The aim is the share of Ga replaced by Al at which GaN (P4_2/mnm) has a density of 4.67 g/cm³ (tolerance 0.10 g/cm³). Runs were done with LDA in the unnamed plane-wave code. There are no runs outside 0, 25, 50, 75 and 100 %, so intermediate settings cannot be checked.

The initial calculation at 0 % gives 6.01 g/cm³.

Too high at the extreme setting means the remaining settings are all on one side. The next run uses 50 % and returns 4.66 g/cm³.

This meets the target within the tolerance. Total: two runs.

If exactly 4.67 g/cm³ is wanted, interpolating the runs gives roughly 49.6 %.